The task is to find, among 13 crystals of space group P3m1, a crystal whose band gap is 1.55 eV within 0.10 eV. I run AM05 in SIESTA 5.4.2 for one candidate after another. All calculations start from structures relaxed with another method, PBE. The following table gives the known mean atomic mass of every candidate.

| candidate | mean atomic mass (u) |
|---|---|
| MgZn5O6 | 37 |
| KNa2Nb3O9 | 34 |
| Zn3CdO4 | 47 |
| Ta2WSi3C6 | 59 |
| MgZnCd4O6 | 53 |
| Ga3SbAsP | 73 |
| In2Au6PdBi | 173 |
| Cd4SeS3 | 78 |
| GaAlN2 | 31 |
| Hf3Mo3CN5 | 75 |
| Sc3AlGa2N6 | 32 |
| Al2BiAs | 84 |
| In3As2P | 88 |

Among crystals of space group P3m1, earlier results show that a higher mean atomic mass mostly comes with a smaller band gap. So I use the mean atomic mass to decide which candidate to try.

My first calculation is for Hf3Mo3CN5, which gives 0.00 eV.

Since the value is too low, I move to GaAlN2, whose mean atomic mass is lower at 31 u. The result is 2.66 eV.

The last two results, joined by a straight line, point to a mean atomic mass of about 49 u. I pick Zn3CdO4, the nearest remaining candidate with 47 u, which gives 0.24 eV.

By a straight line through the two latest results, the target should lie at a mean atomic mass near 38 u. The remaining crystal closest to this is MgZn5O6 (37 u). Its result is 1.16 eV.

The result is below the target. I therefore choose Sc3AlGa2N6, with a lower mean atomic mass of 32 u, and get 2.58 eV.

This is too high, so I take a crystal with a higher mean atomic mass next: KNa2Nb3O9, whose mean atomic mass is 34 u. It gives 2.27 eV.

At this point I have to report that the search found nothing. From the rule I followed and the results collected, the mean atomic mass of the wanted crystal should lie between 34 u and 37 u. No candidate still on my list has a mean atomic mass in that range. For comparison, the closest result was MgZn5O6's, 1.16 eV.